The aim is to find, among 13 crystals of space group R-3m, a crystal with a mean nearest-neighbour distance of 2.10 Å within 0.04 Å. Candidates are calculated one after another with LDA in ABINIT.

The table below lists the mean atomic mass of each candidate, which is already known.

| candidate | mean atomic mass (u) |
|---|---|
| NaRhO2 | 39.47 |
| SrCaTe2 | 95.72 |
| SiGe | 50.36 |
| Nb2VB6 | 33.51 |
| Zr2PC | 56.36 |
| CaSi2 | 32.08 |
| TaNbC2 | 74.47 |
| ZrAl2B6 | 23.34 |
| TlBiS2 | 119.37 |
| BaHgO2 | 92.48 |
| YScIn2N4 | 52.44 |
| Zr2AlB6 | 30.48 |
| AlBN2 | 16.45 |

Among crystals of space group R-3m, a higher mean atomic mass mostly goes with a larger mean nearest-neighbour distance, according to earlier results. The search uses this to choose the next candidate.

For AlBN2, the first candidate, the calculated mean nearest-neighbour distance is 1.85 Å. Since the value is too low, we turn to NaRhO2, with a higher mean atomic mass of 39.47 u. The result is 2.11 Å. The result is close enough to 2.10 Å, so this crystal is the one the search was looking for.